For Si2GeSn (P3m1), at which strain along [11-20] under uniaxial stress does the volume per atom come to 25.21 Å³ within 0.02 Å³? This is settled by PBE calculations in CP2K 2026.2. Only -1.6, -0.8, 0, +0.8 and +1.6 % are on offer as run settings.

Starting at 0 %, the result is 24.98 Å³. +0.8 % was chosen next because stretching a crystal usually gives it more volume and the last value was too low. It comes out at 25.10 Å³. On a straight line through the last two results, the target would lie at about +1.53 %. The nearest setting to hand is +1.6 %. It gives 25.22 Å³. That is within the tolerance of the target, so the search stops here after three runs.

The runs above are tabulated here in the sequence they were done.

| strain (%) | volume per atom (Å³) |
|---|---|
| 0 | 24.98 |
| 0.8 | 25.10 |
| 1.6 | 25.22 |